Here we search among 11 crystals that contain lanthanum for one with a formation energy of -2.67 eV/atom, within 0.10 eV/atom. Each candidate is calculated in turn with PBE in VASP 6.6.1.

The table below lists the known mean atomic mass of each candidate.

```
candidate            mean atomic mass (u)
LaMg2B (P6_222)                      49.6
LaCoSb (P6_3/mmc)                   106.5
LaYTi2O6 (Pm)                        42.0
RbKLa2Te4 (C2/m)                    114.1
La3Fe2Ru6C6 (Fmmm)                   71.0
La5In3 (P6_3/mcm)                   129.9
LaSO (Cmce)                          62.3
La3Er2Mn2 (C2/c)                    123.0
LiLaZrHfO6 (I-4)                     51.2
LaY3Ni4Si4 (P4mm)                    62.7
La2Ti3ZnO10 (I-4m2)                  40.4
```

For crystals that contain lanthanum, earlier results suggest that the formation energy is mostly higher where the mean atomic mass is higher. We let this guide the search. For the first candidate, LiLaZrHfO6, the calculation gives -3.20 eV/atom. The value is too low. LaY3Ni4Si4 has a higher mean atomic mass, namely 62.7 u, so it comes next, giving -0.77 eV/atom. The value is too high. LaSO has a lower mean atomic mass, namely 62.3 u, so it comes next, giving -2.66 eV/atom. With this result inside the tolerance, the search has found its crystal after three runs.